Calculations with AM05 in VASP were used to determine at which pressure the mean nearest-neighbour distance of PtRu (WC type) came to 2.6755 Å, within 0.0010 Å. Runs could be performed only at 0, 2, 4, 6 and 8 GPa.

A first run was made at 0 GPa and gave 2.6908 Å. The value so far was too high. Since pressure usually brings the atoms closer together, the next run used 4 GPa, which gave 2.6806 Å. Drawing a straight line through the last two results placed the target near 6.0 GPa. The closest setting available was 6 GPa, and it gave 2.6757 Å. Since this fell within the tolerance, the search stopped after three runs.

The complete sequence of runs is summarised in the table that follows.

| pressure (GPa) | mean nearest-neighbour distance (Å) |
|---|---|
| 0 | 2.6908 |
| 4 | 2.6806 |
| 6 | 2.6757 |